### Determination of the pressure that yields a prescribed minimum direct gap in CsRbPb2I6 (P4/mmm)

A sequence of runs with HSE06 in VASP is carried out to identify the pressure at which the minimum direct gap of CsRbPb2I6 (P4/mmm) equals 1.6 eV within 0.1 eV. The crystal structures had previously been relaxed with PBEsol. The settings considered here are restricted to 0, 1.5, 3, 4.5 and 6 GPa.

The first run, at 0 GPa, yields 1.9 eV. Since the result at the outermost setting already exceeded the target, only settings on one side were left. The calculation was then repeated with 1.5 GPa, which gave 1.6 eV. This lies within the tolerance, and the search was concluded after two runs.